**Crystals of three elements with a desired Debye temperature**

This search identifies, among 14 crystals of three elements, a crystal whose Debye temperature equals 508 K within 10 K, calculating one candidate at a time (MACE-MPA-0, MACE). Each candidate's mean nearest-neighbour distance, taken from earlier calculations, is listed in the table.

| candidate | structure | mean nearest-neighbour distance (Å) |
|---|---|---|
| In6P5N | P31m | 2.417 |
| Li2LuMg | Heusler | 3.069 |
| ScZnTl | P6_3/mmc | 2.833 |
| Al3SbAs2 | P3m1 | 2.502 |
| NiIrGe | Amm2 | 2.380 |
| MgSiAs2 | Pna2_1 | 2.444 |
| TaVB4 | Pmma | 1.938 |
| TaReW | Amm2 | 2.751 |
| Al4SbP3 | Amm2 | 2.411 |
| FeCo2Ni2 | C2/m | 2.481 |
| SrCuO2 | P4/mmm | 2.140 |
| Al2CoRu | Heusler | 2.540 |
| ZrVH4 | R-3m | 1.896 |
| ZrMoN2 | P4/mmm | 2.242 |

For crystals of three elements, earlier results link a larger mean nearest-neighbour distance mostly to a lower Debye temperature. This guides the selection.

We start with FeCo2Ni2, whose Debye temperature comes out as 474 K.

To raise the result, the next candidate has a smaller mean nearest-neighbour distance: In6P5N at 2.417 Å, yielding 275 K.

The result of In6P5N moved away from the target, against the rule of thumb, so the mean nearest-neighbour distance is not all that counts. The search continues. Since the value lies below the target, we turn to TaVB4, whose mean nearest-neighbour distance is smaller at 1.938 Å. It gives 836 K.

A linear estimate places the target near a mean nearest-neighbour distance of 2.218 Å. The closest remaining candidate, ZrMoN2 at 2.242 Å, yields 507 K.

ZrMoN2 satisfies the target of 508 K, giving 507 K.